## Selecting among crystals of space group Amm2 that contain selenium by bulk modulus

Among 13 crystals of space group Amm2 that contain selenium, one with a bulk modulus of 43.53 GPa, within 0.90 GPa, is wanted. Calculations with PBEsol in VASP treat one candidate at a time.

The table below lists the formation energy of each candidate, as known from earlier calculations.

| candidate | formation energy (eV/atom) |
|---|---|
| Zn4TeSe3 | -0.58 |
| Mg3ZnTeSe2S | -0.94 |
| MgZnCd2Se4 | -0.74 |
| Cd4TeSeS2 | -0.51 |
| Cd4Te3Se | -0.41 |
| Cd4SeS3 | -0.60 |
| Zn4TeSeS2 | -0.63 |
| HgPb3Te3Se | -0.30 |
| Zn4Te3Se | -0.45 |
| Y3BiSe2O4 | -2.63 |
| Mg2ZnCdSeS3 | -0.99 |
| ZnCd3Se3S | -0.57 |
| Mg2Cd2SeS3 | -0.98 |

Among crystals of space group Amm2 that contain selenium, a higher formation energy has in earlier results mostly gone together with a lower bulk modulus. The search draws on this tendency. For Zn4Te3Se, the first candidate, the calculation yields 53.32 GPa. Too high a result points to a crystal with a higher formation energy. The choice is HgPb3Te3Se, with -0.30 eV/atom. It yields 31.23 GPa. The last two results define a straight line. It reaches the target at a formation energy of roughly -0.38 eV/atom, so Cd4Te3Se, at -0.41 eV/atom, is next. Its value is 43.70 GPa. The result falls within the tolerance around the target. This crystal is therefore the one looked for, found after three runs.